The search covers 14 films that contain germanium and looks for a minimum direct gap of 1.39 eV, allowing 0.09 eV. Candidates are calculated singly with PBEsol, using GPAW.

For each candidate, the mean nearest-neighbour distance is known from previous calculations. The values are as follows.

```
candidate          crystal structure                               film  mean nearest-neighbour distance (Å)
GeSn2Te2Se(11-20)               P3m1                              6.4 Å                               2.7117
AuGe2SbTe5(11-20)               P3m1                              4.2 Å                               2.6904
GeSnN2(010)                     Ima2                              3.8 Å                               1.8813
GeSnPbC(11-20)                   R3m                              8.1 Å                               2.2947
Ag2GeS3(010)                  Cmc2_1                              3.5 Å                               2.2465
MgGeN2(11-20)                   P3m1                              8.0 Å                               1.8673
Al2Ge2O7(001)                   C2/c                              9.1 Å                               1.7607
HfGeO4(001)                     P2/c                              9.9 Å                               1.9184
GeSnO4(001)                  P-42_1m                              6.1 Å                               1.8279
SiGe3Cl(010)                       –  13 Å, H-capped, Cl at the surface                               2.3084
Na3AlGeSe(010)                  Ima2                              6.9 Å                               2.7752
Si3GeC2(100)                    Imm2                              6.4 Å                               1.9266
Ge4SnTe5(010)                     Cm                              8.4 Å                               2.7973
Si2GeC(11-20)                    R3m                              3.5 Å                               1.9429
```

For films that contain germanium, a larger mean nearest-neighbour distance has mostly been found together with a smaller minimum direct gap in earlier results. The search uses this to decide which candidate to calculate next.

Beginning with Si2GeC(11-20), the workflow obtains a minimum direct gap of 1.04 eV. This is too low, so the next candidate should have a smaller mean nearest-neighbour distance. The choice is GeSnO4(001), whose mean nearest-neighbour distance is 1.8279 Å, and it gives 1.40 eV. The result matches the target of 1.39 eV within the tolerance, so the search stops with this crystal.